Here the task is to find the biaxial strain in the (0001) plane that brings the density of MgZn4Se2S3 (R3m) to 4.386 g/cm³, with a tolerance of 0.007 g/cm³. The runs are done with PET-MAD-S 1.6+D3(BJ) in UPET. My calculations are limited to the following settings: -2.4, -1.6, -0.8 and 0 %.

My first calculation is at 0 %. It gives 4.248 g/cm³. I have a value that is too low. Because stretching a crystal usually lowers its density, the next setting to try is −1.6 %, and it yields 4.341 g/cm³. Drawing a straight line through the last two results, I expect the target near −2.37 %. I take the closest available setting, −2.4 %, and get 4.389 g/cm³. That meets the target 4.386 g/cm³ within the tolerance, and I stop.